I looked for the biaxial strain in the (10-10) plane at which SiC (wurtzite) has a volume per atom of 10.085 Å³, allowing 0.020 Å³ either way, and used Tersoff in LAMMPS for every run. The settings are limited to -1, -0.5, 0, +0.5 and +1 %, so any run has to use one of them.

At +0.5 %, the first run gave 10.172 Å³.

The value so far is too high. Since stretching a crystal usually gives it more volume, I moved to 0 %, which gave 10.085 Å³.

Since this lies within the tolerance, no further runs were needed. The search took two runs in total.